# Biaxial strain in the (001) plane as a control on the band gap of Sc5InN6 (P2/m)

At which biaxial strain in the (001) plane would the band gap of Sc5InN6 (P2/m) come to 0.408 eV, within 0.004 eV? We answered this with WC runs in SIESTA. Structural relaxation had been done separately, with PBEsol. The search was limited to the settings for which runs were possible, namely 0, +0.8, +1.6 and +2.4 %.

Starting at 0 %, we obtained 0.426 eV. With the first run at one end of the range and its value too high, the remaining settings all lay on one side. We ran +0.8 % next and obtained 0.406 eV.

At +0.8 %, with 0.406 eV, the target of 0.408 eV was met. The search took two runs. By interpolation, the setting for exactly 0.408 eV was about +0.720 %.